A search among crystals that contain chlorine for a chosen band gap

Calculations in SIESTA with PBE give the band gap of one candidate at a time. The search covers 9 crystals that contain chlorine. The target is 1.42 eV, within 0.10 eV. The geometry was not relaxed here. That step used r2SCAN beforehand.

Each candidate comes with a known mean atomic mass:

| candidate | structure | mean atomic mass (u) |
|---|---|---|
| Cs2HfCl6 | Fm-3m | 73 |
| Ba2PCl | R-3m | 85 |
| Cs2SnCl6 | Fm-3m | 66 |
| Cs2WCl6 | Fm-3m | 74 |
| Cs2GeCl6 | Fm-3m | 61 |
| CsGeCl3 | R3m | 62 |
| NaCl | rock salt | 29 |
| AgCl | rock salt | 72 |
| Cs2PbCl6 | Fm-3m | 76 |

For crystals that contain chlorine, earlier results help. When the mean atomic mass is higher, the band gap is mostly smaller. The choice follows this trend.

The search begins with Cs2HfCl6. It gives 4.14 eV.

Above target, so the search turns to a higher mean atomic mass. Ba2PCl has 85 u and gives 1.47 eV.

The result matches 1.42 eV within the tolerance. The search among the crystals stops here.